We want to find the share of Hf replaced by Zr at which Ba2CaHf3O9 (Amm2) has a lattice parameter b of 5.9011 Å, allowing a tolerance of 0.0040 Å. The calculations use SevenNet-l3i5 in SevenNet. Only the settings 0, 33.3, 66.7 and 100 % were available for the runs.

A first calculation at 100 % gives a value of 5.9699 Å. With the first run at the extreme setting and its value too high, there is no room to move outward. The search proceeds with 66.7 % and obtains 5.9463 Å.

Drawing a straight line through the two most recent points gives roughly 3 % for the target. The closest setting we can use is 0 %, and it yields 5.8998 Å. Since this matches the target of 5.9011 Å within the tolerance, no further runs are needed.